This study searches among 11 nitrogen-doped crystals for one with a substitution energy of 1.7 eV, to within 0.1 eV, calculating candidates one by one with PBE+D3(BJ) in VASP. The table below gives the distance to the site's neighbours of each candidate, taken from earlier calculations.

| candidate | crystal structure | defect | mean distance to neighbours (Å) |
|---|---|---|---|
| TiS2 | CdI2 type | N-doped, +1.5% biaxial strain in the (0001) plane, cell of 27 atoms | 1.9253 |
| SnS2 | P6_3mc | N-doped, cell of 24 atoms | 2.2164 |
| LiO8 | C2/m | N-doped, cell of 36 atoms | 1.1540 |
| TiMoSe2S2 | P-6m2 | N-doped, cell of 24 atoms | 1.9611 |
| TaMoSe2S2 | P3m1 | N-doped, cell of 24 atoms | 2.0131 |
| Bi4Se3 | R-3m | N-doped, cell of 28 atoms | 2.2908 |
| GaInTeSe | R3m | N-doped, +1% biaxial strain in the (0001) plane, cell of 28 atoms | 1.9618 |
| WMoTeS3 | P3m1 | N-doped, cell of 24 atoms | 2.0328 |
| ZrSnSe2S2 | P3m1 | N-doped, cell of 24 atoms | 2.1775 |
| NbWS4 | P-6m2 | N-doped, cell of 24 atoms | 2.0203 |
| WSeS | P-3m1 | N-doped, +1.5% biaxial strain in the (0001) plane, cell of 24 atoms | 2.0193 |

Among nitrogen-doped crystals, a larger distance to the site's neighbours has mostly gone together with a higher substitution energy in earlier results, and the search uses this as a guide. We begin with N-doped TiS2, for which the calculation gives 1.2 eV. The value is below the target. The next candidate therefore has a larger distance to the site's neighbours: N-doped WMoTeS3, at 2.0328 Å, gives 1.7 eV. Its result matches the target of 1.7 eV within the tolerance, so the search stops after two runs with this crystal.